**Exercise: finding a wanted density among crystals that contain lithium**

Exercise: search 11 crystals that contain lithium for a density of 2.98 g/cm³. The tolerance is 0.10 g/cm³. We calculate one candidate at a time with PBE in the unnamed plane-wave code. For all candidates, the mean atomic mass is known in advance. The values are as follows.

| candidate | mean atomic mass (u) |
|---|---|
| CaLiF3 (P4/mbm) | 21 |
| Li3ZrO (P-3m1) | 26 |
| Li2Sc (I4/mmm) | 20 |
| LiBC3 (cubic perovskite) | 11 |
| LiY3 (I4/mmm) | 68 |
| LiRu (P4/mmm) | 54 |
| Li5Ru2 (P6/mmm) | 34 |
| Li2P (P-6m2) | 15 |
| Li2BeS3 (P-3m1) | 20 |
| Li3H2 (P-62m) | 5 |
| Li3H2 (R-3m) | 5 |

For crystals that contain lithium, earlier results link the mean atomic mass to the density. A higher mean atomic mass mostly comes with a higher density. The search follows this trend.

1. The first candidate is Li3H2 (P-62m). Its density comes out as 0.72 g/cm³.
2. That value is too low. A higher mean atomic mass should help, so we try Li5Ru2 (34 u). The result is 3.01 g/cm³.

That is close enough to 2.98 g/cm³. This crystal is our answer.